**Finding the strain along [11-20] under uniaxial stress that gives Ta3Nb2C5 (R-3m) a chosen density**

Using PET-OMat-S in UPET 0.3.1, we look for the strain along [11-20] under uniaxial stress at which Ta3Nb2C5 (R-3m) has a density of 11.63 g/cm³, give or take 0.01 g/cm³. Only the settings -1, 0, +1 and +2 % can be used for runs.

A first run at 0 % yields 11.58 g/cm³. The current value is too low. Since stretching a crystal usually lowers its density, the next setting has to lie on the side that corrects this, which is -1 %. It gives 11.63 g/cm³. Since this is close enough to 11.63 g/cm³, within the tolerance, no further runs are needed. The search took two runs in total.